The goal is a volume per atom of 10.66 Å³ for TaNbC2 (P-6m2), within 0.03 Å³, by adjusting the pressure. The runs below were done with PBEsol in VASP. Runs can be set up at 0, 5, 10 and 20 GPa, but not at any setting other than these.

I started at 20 GPa, which gives 10.38 Å³.

So far the result is too low, and because pressure lowers the volume per atom, the search moves to 5 GPa. That run gives 10.80 Å³.

Drawing a straight line through the last two points puts the target near 10.0 GPa. I used 10 GPa, the closest available setting, and got 10.65 Å³.

This result is close enough to 10.66 Å³, and the search ends after three runs.